For Ti3NiSi4 (Pm), the biaxial strain in the (001) plane giving a mean nearest-neighbour distance of 2.4289 Å (within 0.0020 Å) is determined by a series of PET-MAD-S 1.6 runs in UPET 0.3.1. No settings other than -1, 0, +1 and +2 % were considered in the runs.

The search is started at -1 %, which gives 2.3992 Å. So far the value is too low. +1 % is tried next, since stretching a crystal usually moves its atoms apart. It gives 2.4278 Å. This is within the tolerance, and the search is ended.